The task is to find the biaxial strain in the (11-20) plane that gives YScAl2O6 (P-3m1) a mean nearest-neighbour distance of 1.923 Å within 0.001 Å. Each run is a SevenNet-l3i5 calculation in SevenNet. Runs are restricted to the following settings: -0.8, 0, +0.8 and +1.6 %.

The first run, at 0 %, gives 1.935 Å. So far the value is too high. The next setting follows from the fact that stretching a crystal usually moves its atoms apart, which points to -0.8 %. Its result is 1.923 Å. That is within the tolerance, so the search stops here.